Runs with PBEsol in FLEUR MaX-R8.1 are used to find a crystal with a minimum direct gap of 1.26 eV, within 0.03 eV. There are 11 crystals that contain molybdenum to choose from, and they are calculated one at a time. These calculations start from structures relaxed with PBE+D3(BJ). The mean atomic mass is known for all candidates. The table lists it.

| candidate | structure | mean atomic mass (u) |
|---|---|---|
| WMoTe2Se2 | P-6m2 | 115 |
| MoTeS | P6_3mc | 85 |
| WMoO4 | P-6m2 | 57 |
| WMoS4 | P-6m2 | 68 |
| WMoSeS3 | Cm | 76 |
| Mo2Te3Se | P3m1 | 109 |
| WMoSe2S2 | P3m1 | 84 |
| Mo2SeS3 | P3m1 | 61 |
| Mo2Se3S | P3m1 | 77 |
| Mo2TeSe2S | P3m1 | 85 |
| Mo2TeSe3 | P3m1 | 93 |

For crystals that contain molybdenum, earlier results link mean atomic mass and minimum direct gap. A higher value of one mostly comes with a lower value of the other. The choice of candidates follows this.

A first calculation for WMoS4 yields a minimum direct gap of 1.55 eV. This is above the target. The next crystal is MoTeS, whose mean atomic mass of 85 u is higher. It gives 1.27 eV. The result matches the target of 1.26 eV within the tolerance. The search ends with this crystal.